### CuBr (zinc blende): share of Br replaced by I required for a target density

Runs with PBEsol in VASP 6.6.1 are used to locate the share of Br replaced by I at which the density of CuBr (zinc blende) equals 6.01 g/cm³, within 0.03 g/cm³. Settings that can be run are limited to 0, 25, 50, 75 and 100 %.

The first calculation, at 0 %, yields 5.46 g/cm³. The starting setting was the end of the available range, and its value was too low. The search can move in one direction only. Next: 25 %, giving 5.62 g/cm³.

A linear estimate gives about 86 %. Run at 75 %, nearest possible: 5.90 g/cm³. From a linear estimate through the last two points, the target lies at about 95 %. The nearest setting available is 100 %, which gives 6.03 g/cm³. The target was 6.01 g/cm³, and this result is within tolerance. Done.